### A worked search: the longitudinal speed of sound of crystals of space group I-42m

In this example we had 9 crystals of space group I-42m and wanted to find one with a longitudinal speed of sound of 4.5 km/s, within 0.1 km/s. We calculated the longitudinal speed of sound with PBE in CP2K 2026.2, one candidate at a time.

The mean nearest-neighbour distance of each candidate was already known from earlier calculations. We listed these values in the table below.

| candidate | mean nearest-neighbour distance (Å) |
|---|---|
| Al4SbAs2P | 2.4591 |
| BaSrZr2O6 | 2.2481 |
| Al2GaInSb4 | 2.7197 |
| HfCu2HgS4 | 2.3805 |
| In4SbAs2P | 2.6584 |
| Ga4SbAs2P | 2.4662 |
| Mg4TeSe2S | 2.5714 |
| BaSrHf2O6 | 2.2268 |
| GaCd2CuS4 | 2.3977 |

Among crystals of space group I-42m, a larger mean nearest-neighbour distance had mostly gone together with a lower longitudinal speed of sound in earlier results. This pattern helped us decide which candidate to try. We started with Al4SbAs2P. Its longitudinal speed of sound was 5.8 km/s. We were above the target. Following the rule of thumb, we tried In4SbAs2P, whose mean nearest-neighbour distance of 2.6584 Å is larger. The result was 3.9 km/s. Using a linear estimate from the last two results, we expected the target at a mean nearest-neighbour distance of about 2.5955 Å. Among the remaining candidates, Mg4TeSe2S was nearest, at 2.5714 Å. It gave 4.6 km/s. Since this matched the target of 4.5 km/s closely enough, we had found the crystal we wanted.